The search covers 12 crystals of space group Pm that contain nitrogen. Its aim is a density of 4.678 g/cm³, within 0.300 g/cm³. Each step is one calculation with r2SCAN in VASP. The following table lists each candidate with its mean atomic mass.

```
candidate    mean atomic mass (u)
Sc3Ga3In2N8                  42.9
TiRuWN3                      62.5
Si4GeSnN8                    29.7
Zr7HfC2N6                    57.8
AlGa3PN3                     38.6
HfTaN                       124.5
Y2GaInN4                     52.3
KNaH4N2                      11.8
YScInN3                      48.5
Zr5Hf3C2N6                   68.7
ScAl3N4                      22.7
YScIn2N4                     52.4
```

For crystals of space group Pm that contain nitrogen, the mean atomic mass and the density tend to rise together. A higher mean atomic mass usually means a higher density. The search uses this pattern.

First, Y2GaInN4 is calculated. It gives 5.503 g/cm³. The value is too high. The search moves to a lower mean atomic mass. For Sc3Ga3In2N8, with 42.9 u, the result is 5.255 g/cm³. If the last two results are joined by a straight line, the target corresponds to a mean atomic mass of roughly 21.0 u. Among those not yet calculated, ScAl3N4 (22.7 u) is nearest, and the result is 3.333 g/cm³. The last two results, joined by a straight line, suggest a mean atomic mass of about 36.8 u. Among those left, AlGa3PN3 (38.6 u) is closest, and it gives 4.852 g/cm³. This result meets the target of 4.678 g/cm³. The search ends with this crystal.